A crystal is sought among 11 crystals of four elements whose maximum zone-centre phonon frequency without LO shift lies within 20 cm⁻¹ of 406 cm⁻¹. The candidates are calculated in turn with PET-MAD-S 1.6, run in UPET. Earlier calculations give the following values of volume per atom for the candidates.

| candidate | structure | volume per atom (Å³) |
|---|---|---|
| BeCd2HgTe4 | Pm | 31.625 |
| GaIn4Sb2P3 | R3m | 28.117 |
| ZnPb3Te3Se | R3m | 39.496 |
| HfTiTaN3 | P3m1 | 10.631 |
| Ti2NbMoN4 | Cmmm | 9.960 |
| Zn3Cd3Te4Se2 | P3m1 | 29.680 |
| Si4Ge4PbC | Cm | 20.156 |
| ZrSi2Ge3N8 | C2 | 11.184 |
| TiRe3Te4S4 | R3m | 21.867 |
| Hf2Si3Ge4C | R3m | 17.828 |
| HfTi2CN2 | I4/mmm | 10.617 |

For crystals of four elements, earlier results suggest that a larger volume per atom usually comes with a lower maximum zone-centre phonon frequency without LO shift, so the choice follows that trend. For Hf2Si3Ge4C, chosen first, the result is 741 cm⁻¹. The result is above the target. The next candidate should have a larger volume per atom, and BeCd2HgTe4 (volume per atom 31.625 Å³) gives 421 cm⁻¹. With a result this close to 406 cm⁻¹, this crystal is the one looked for, and the search is complete.